Calculations with PET-OMAD-S+D3(BJ) in UPET are used to determine the share of As replaced by Sb at which the Debye temperature of In2AsP (P3m1) comes to 237.6 K, within a tolerance of 2.0 K. In answering it, we can draw only on calculations at 0, 33.3, 66.7 and 100 %, the settings at which runs are possible.

We begin at 66.7 %, where the calculation yields 224.3 K. The value so far lies below the target. Since one run cannot show the direction to go, we try 100 % next and obtain 206.3 K. A linear estimate from the last two runs places the target at roughly 42 %, so the next run is at the nearest available setting, 33.3 %. It gives 236.4 K. Since this is within the tolerance, no further runs are needed, and the search ends after three runs.